**Biaxial strain in the (001) plane and the density of TaGa3 (I4/mmm)**

The task is to find the biaxial strain in the (001) plane that brings the density of TaGa3 (I4/mmm) to 10.717 g/cm³. A deviation of up to 0.030 g/cm³ is accepted. We use PBEsol in the unnamed plane-wave code. Only the settings -1.2, 0, +1.2 and +2.4 % are available for runs.

At 0 %, the first run yields 10.523 g/cm³. The current result is too low. Because stretching a crystal usually lowers its density, the search turned to -1.2 %, which gave 10.718 g/cm³.

This matches the target within the tolerance, so the search ends after two runs. The runs suggest, by interpolation, that 10.717 g/cm³ is reached exactly at about -1.19 %.